# Biaxial strain in the (0001) plane as a handle on the density of ScGaO3 (R32)

So, for ScGaO3 (R32), we're looking for the biaxial strain in the (0001) plane where the density comes out at 4.858 g/cm³, within 0.007 g/cm³. Each run is a CHGNet 0.3.0 calculation in the chgnet package. Before guessing, remember that the setting can only be -1, 0, +1 and +2 %, because those are the runs we are able to do.

Starting with 0 %, the result is 4.911 g/cm³. So far the result is too high. We know that stretching a crystal usually lowers its density. That points us to +2 %, which comes out at 4.820 g/cm³. A straight line through the last two runs hits the target at about +1.2 %. The nearest available setting is +1 %, and there we get 4.860 g/cm³. So we are within the tolerance of the target and can stop here.